# Looking through films with (100) faces for the right ionisation energy

We had 12 films with (100) faces and wanted one with an ionisation energy of 5.77 eV, give or take 0.10 eV. Each candidate took its own HSE06 calculation in VASP, one after the other. The structures we used had already been relaxed with PBE, a different method from the one used here. Here is the band gap for each candidate, as known from earlier calculations.

```
candidate       crystal structure              film  band gap (eV)
SrBiBrO2(100)                Cmcm            11.7 Å          2.717
Pb5Te2Se3(100)               C2/m            19.4 Å          1.032
GaAlAs2(100)               Pmn2_1             8.1 Å          2.225
Ga3Sb2P(100)                I-4m2             4.2 Å          1.310
SiGe2Sn(100)                 C2/m  20.5 Å, H-capped          0.677
ZrHfO4(100)                 I-4m2             8.0 Å          5.531
Si3GeSn2(100)                Imm2   6.2 Å, H-capped          1.590
Li4AgCl5(100)              I4/mmm             5.6 Å          2.769
Bi2SeO2(100)               I4/mmm             7.9 Å          2.203
SnPbSe2(100)               P4/nmm             6.5 Å          0.872
SiO2(100)                  Pna2_1            10.3 Å          3.809
TiO2(100)                I4_1/amd             3.8 Å          4.262
```

Among films with (100) faces, earlier results showed a larger band gap mostly going with a higher ionisation energy, and that guided which candidate we picked. First up was SnPbSe2(100). Its ionisation energy was 4.73 eV. With the result below the target, we chose Bi2SeO2(100), which had a larger band gap at 2.203 eV, and got 5.43 eV. A straight line through the last two results put the target at a band gap of about 2.849 eV. Of the crystals left, Li4AgCl5(100) came nearest, with 2.769 eV, and it gave 5.72 eV. That matched 5.77 eV, which made this the crystal we had been after.